## How the shear strain between [0001] and [1-100] changes the minimum optical phonon frequency of CaTiTeO2 (P3m1)

Our task concerns CaTiTeO2 (P3m1). We look for the shear strain between [0001] and [1-100] at which its minimum optical phonon frequency is 99 cm⁻¹, within 1 cm⁻¹. The calculations use PBE and run in the unnamed plane-wave code. Only the following settings can be chosen for a run: 0, +2.25, +4.5 and +6.75 %.

The first run is at 0 %. It gives 103 cm⁻¹. The first run sat at one end of the range of settings, and its result came out too high. That leaves settings on one side only. The next run, at +4.5 %, gives 94 cm⁻¹.

Draw a straight line through the last two runs. It reaches the target at about +2.0 %. The nearest available setting is +2.25 %, which gives 99 cm⁻¹. The result is close enough to the target of 99 cm⁻¹. We can stop the search now.